Strain along [001] under uniaxial stress required for a given transverse strain in Ge3SnO8 (C2/m)

At what strain along [001] under uniaxial stress does the transverse strain of Ge3SnO8 (C2/m) come to 0.32 %, within 0.03 %? Calculations with rigid-ion Morse in LAMMPS answer this. Results are available solely for -1, -0.5, +0.5 and +1 %.

The search starts at +1 %, with −0.29 %. The result is too low, and because a crystal that is stretched in one direction usually shrinks across it, the correction points toward +0.5 %. The run there gives −0.14 %. A linear estimate places the target at about −1.03 %. The run at the nearest setting, −1 %, yields 0.31 %. This is within the tolerance of the target, and the search ends.